AsCl3 (R-3): locating the pressure that yields a chosen density

The aim is to find the pressure that brings the density of AsCl3 (R-3) to 2.7 g/cm³, within a tolerance of 0.1 g/cm³. The calculations are carried out with HSE06+D3 in VASP. The accessible settings are limited to 0, 1.5, 3 and 6 GPa, and the answer is therefore confined to these values.

The initial run at 0 GPa returned 2.2 g/cm³. Since the value so far is too low and pressure raises the density, the search continued with 3 GPa. This run gave 3.0 g/cm³. The last two results, joined by a straight line, indicate roughly 1.9 GPa. At 1.5 GPa, the closest setting, the result was 2.7 g/cm³. The target is thus met within the tolerance, and the search concludes.